Biaxial strain in the (001) plane as a handle on the volume per atom of NiOs3Sb3As5 (Pm)

At which biaxial strain in the (001) plane does the volume per atom of NiOs3Sb3As5 (Pm) reach 18.91 Å³, to within 0.06 Å³? We answer this with PBE calculations in the unnamed plane-wave code. Keep in mind that runs can be done only at -3, -2, -1 and 0 %.

Our first run is at −1 %. It yields 18.74 Å³.

Because stretching a crystal usually gives it more volume, a value that is too low calls for 0 % next. This run gives 19.03 Å³. The search stops without a setting that hits 18.91 Å³ within the tolerance. The results for the neighbouring settings −1 % and 0 % bracket the target, and 0 % is the closer of the two, at 19.03 Å³. A linear estimate places the target at roughly −0.4 %.